## Tuning the density of MgAu (CsCl type) by adjusting the pressure

The target is a density of 11.2 g/cm³ for MgAu (CsCl type), to within 0.1 g/cm³. Runs with PBEsol in VASP at different values of the pressure are used to locate it. The available settings for this search are 0, 5, 10 and 15 GPa, so the answer has to be taken from these alone.

The initial setting is 0 GPa, and it gives 10.6 g/cm³. With the value too low, the choice of the next setting follows from the fact that pressure raises the density. Accordingly, 5 GPa is tried next, and it yields 11.2 g/cm³. Since this matches the target of 11.2 g/cm³ within the tolerance, no further runs are needed.